Finding the share of Pb replaced by Sn that gives PbS (rock salt) a target lattice parameter a

This entry searches for the share of Pb replaced by Sn at which PbS (rock salt) has a lattice parameter a of 5.78 Å, within 0.01 Å. All runs use PBEsol in VASP 6.6.1. Runs are available only at 0, 25, 50, 75 and 100 %.

The first run is at 0 %. It gives 5.91 Å.

The first run sat at an extreme setting and came out too high. That leaves settings on one side only. 25 % is next. It gives 5.87 Å.

A straight line through the two latest runs meets the target at about 81 %. At 75 %, the nearest setting, the run gives 5.78 Å.

This is within the tolerance. The search ends.